Target: a maximum gap near the Fermi level of 4.4 eV ± 0.2 eV, among 9 gallium-doped crystals. Each maximum gap near the Fermi level is calculated individually with r2SCAN+rVV10 in the unnamed code.

The distance to the site's neighbours of each candidate is known from earlier calculations:

| candidate | crystal structure | defect | mean distance to neighbours (Å) |
|---|---|---|---|
| Al2PbO4 | Ama2 | Ga-doped, cell of 42 atoms | 1.832 |
| BiFeO3 | R3c | Ga-doped, cell of 40 atoms | 2.002 |
| AgBC4N4 | P-43m | Ga-doped, cell of 40 atoms | 1.944 |
| Pt2Bi2O7 | Fd-3m | Ga-doped, cell of 44 atoms | 2.009 |
| GeSnSeS | Pm | Ga-doped, cell of 32 atoms | 2.467 |
| SrTiO3 | cubic perovskite | Ga-doped, cell of 40 atoms | 1.971 |
| CdTe | P3_121 | Ga-doped, cell of 24 atoms | 2.804 |
| Ge3SnSe3S | Pm | Ga-doped, cell of 32 atoms | 2.463 |
| La2MgGeO6 | R-3 | Ga-doped, cell of 70 atoms | 1.957 |

Earlier results for gallium-doped crystals show that those with a larger distance to the site's neighbours mostly have a smaller maximum gap near the Fermi level. This guides the choice of the next candidate. For Ga-doped CdTe, the first candidate, the calculated maximum gap near the Fermi level is 0.3 eV. Too low. The next candidate, Ga-doped Pt2Bi2O7, has a smaller distance to the site's neighbours of 2.009 Å and gives 1.1 eV. The result is below the target. We move to a smaller distance to the site's neighbours and try Ga-doped Al2PbO4 (1.832 Å), which gives 4.3 eV. With this result, the sought crystal is found and the search is complete.